Using LDA in Quantum ESPRESSO, we calculate the minimum direct gap of 10 crystals that contain nitrogen one at a time until we find one at 1.7 eV, within 0.1 eV. The crystal structures were relaxed beforehand with PBE, a different method from the one used for these values. To guide the choice, the table gives the mean atomic mass of every candidate, which we already have.

```
candidate  structure  mean atomic mass (u)
MgAl2N2         R-3m                    21
Al3PN2        Cmc2_1                    23
GaInN2          P3m1                    53
Al2B3N5           Cm                    16
Si5GeN8         R-3m                    23
Al3InN4         P3m1                    31
Sc5InN6          R32                    35
Si2GeN4       P2_1/m                    26
Ge3N4          I-43d                    39
GaAl3N4           Pm                    26
```

We let earlier results guide the search. For crystals that contain nitrogen, those with a higher mean atomic mass have mostly shown a smaller minimum direct gap.

1. The search begins with Sc5InN6, with a minimum direct gap of 1.9 eV.
2. The target lies lower, so we went to a crystal with a higher mean atomic mass: Ge3N4, at 39 u, which gives 1.6 eV.

This crystal meets the target within the tolerance, so no further candidates were needed after two runs.